Goal: find one of 11 crystals of space group P3m1 with a minimum direct gap of 0.36 eV, within 0.04 eV. Candidates are calculated one by one with PBE+D3(BJ) in GPAW 26.7.0. Structure relaxation was done with PBEsol prior to the calculations listed here.

The mean atomic mass is already known for each candidate:

```
candidate    mean atomic mass (u)
Al5GaP6                      32.5
AlGa2As2P                    57.9
MgCdSe2                      73.7
Cd2HgTe3                    134.7
Al5GaSb6                     77.9
CdZnS2                       60.5
Zn2HgTe3                    119.0
Ga3AsP2                      57.7
Zn2Cd2TeSe3                  90.0
Al5GaAs6                     54.5
Mg2Zn3CdSe6                  69.2
```

For crystals of space group P3m1, earlier results link the two properties. Those with a higher mean atomic mass mostly have a smaller minimum direct gap. The next candidate is chosen on this basis.

First candidate: Al5GaAs6. Result: 1.36 eV. The result is above the target. Next is Zn2HgTe3, whose mean atomic mass is higher, at 119.0 u. It gives 0.36 eV. This is the crystal the search looked for.